Calculations with WC in SIESTA, done for one candidate at a time, are used to find which of 11 crystals that contain gallium has a longitudinal speed of sound of 5.113 km/s, within 0.090 km/s. Known values of mean atomic mass for all candidates:

| candidate | structure | mean atomic mass (u) |
|---|---|---|
| GaCuSe2 | I-42d | 72.8 |
| GaAgTe2 | I-42d | 108.2 |
| Ga2Au | antifluorite | 112.1 |
| Ga2AsP | P3m1 | 61.3 |
| Ga3CuP2Te2 | P-4m2 | 73.7 |
| ScGaO3 | R-3c | 32.5 |
| AlGa2 | fluorite | 55.5 |
| AlGaBi2 | P3m1 | 128.7 |
| Ga2Pt | antifluorite | 111.5 |
| GaSb | wurtzite | 95.7 |
| GaIn3Sb4 | P-43m | 112.7 |

In earlier results for crystals that contain gallium, those with a higher mean atomic mass were mostly the ones with a lower longitudinal speed of sound. This is used to pick the next candidate.

The first candidate is GaAgTe2, with a longitudinal speed of sound of 3.497 km/s. The next candidate, GaCuSe2, has a lower mean atomic mass (72.8 u), as the last result was too low. It gives 4.277 km/s. The last two results, joined by a straight line, point to a mean atomic mass of about 34.9 u. Taking ScGaO3 (32.5 u), the closest remaining, gives 7.430 km/s. From a linear estimate through the last two results, the target lies near a mean atomic mass of 62.1 u. The closest remaining candidate is Ga2AsP, at 61.3 u, which gives 5.426 km/s. For a target of 5.113 km/s, the expected mean atomic mass range is 61.3 u to 72.8 u, given the results so far and the rule that steered the search. Among the candidates not yet tried, none lies in it. The closest computed value is 5.426 km/s, belonging to Ga2AsP.